**Screening crystals of three elements for a given value of volume per atom**

This section searches 11 crystals of three elements for one whose volume per atom is 16.5 Å³, within 0.9 Å³. Each candidate is calculated in turn with PBE in VASP 6.6.1.

The table below gives the known mean atomic mass of each candidate.

```
candidate,mean atomic mass (u)
MgBeTe3 (Cm),83.2
Nb2MoO2 (I4/mmm),62.8
BeCd3Te4 (Pmn2_1),107.1
HfSi2O6 (I4/mmm),36.7
CaGeF2 (R-3m),37.7
Cd3Hg2Te5 (I-4m2),137.6
Zn4SnN (F-43m),65.7
ScInS3 (R32),51.2
Ga2As2Te (P4/mmm),83.4
Zr2BiN2 (P4mm),83.9
Hf2SiO4 (spinel),64.2
```

Earlier results for crystals of three elements show that those with a higher mean atomic mass mostly have a larger volume per atom. This guides the choice of the next candidate. Starting with HfSi2O6, the calculation gives 9.1 Å³. The result is too low. Turning to a higher mean atomic mass, the next candidate is Nb2MoO2 (62.8 u), which gives 13.9 Å³. The last two results, joined by a straight line, point to a mean atomic mass of about 76.9 u. Running MgBeTe3 (83.2 u), the nearest remaining, gives 34.6 Å³. A straight line through the last two results puts the target at a mean atomic mass of about 65.4 u. Of the candidates left, Zn4SnN comes nearest (65.7 u), and it gives 16.1 Å³. The search ends here, as this crystal is the one that was looked for.